We calculate the volume per atom of 16 crystals of the CsCl type one by one with PBEsol in GPAW until one lands within 0.6 Å³ of 11.6 Å³.

We have the mean atomic mass for all candidates in advance, as listed here.

```
candidate,mean atomic mass (u)
LaHg,169.8
NiRu,79.9
YZn,77.1
ZnNi,62.0
YNi,73.8
TiGa,58.8
InAg,111.3
GaAg,88.8
YHg,144.7
CaHg,120.3
AlAg,67.4
MgAg,66.1
InF,66.9
CdCu,88.0
CePt,167.6
MgRh,63.6
```

Earlier results show a trend within crystals of the CsCl type. A higher mean atomic mass mostly comes with a larger volume per atom, which points to the next candidate.

The search begins with YHg. Its volume per atom comes out at 24.7 Å³. Above target. Next comes ZnNi, with a lower mean atomic mass (62.0 u), and the result is 11.5 Å³. That value meets the target, which identifies this crystal and ends the search.